Working out the strain along [0001] under uniaxial stress needed for a given volume per atom in Sc2AlN3 (P-3m1)

What we set out to find was the strain along [0001] under uniaxial stress that brought the volume per atom of Sc2AlN3 (P-3m1) to 10.430 Å³ within 0.010 Å³, using PBE calculations in VASP. Only the settings -1.2, 0, +1.2 and +2.4 % are admissible for the calculations.

To begin with we ran at +1.2 %, and the result was 10.601 Å³. At this point the value was too high. We knew that stretching a crystal usually gives it more volume, so we moved to 0 %, which gave 10.513 Å³. Going by a straight line through the two latest results, the target sat at roughly −1.1 %. The closest setting on offer was −1.2 %, which came out at 10.429 Å³. So we had hit the target within the tolerance and stopped.

To keep track, we put all of those runs into one table, in the order we ran them.

```
strain (%),volume per atom (Å³)
1.2,10.601
0,10.513
-1.2,10.429
```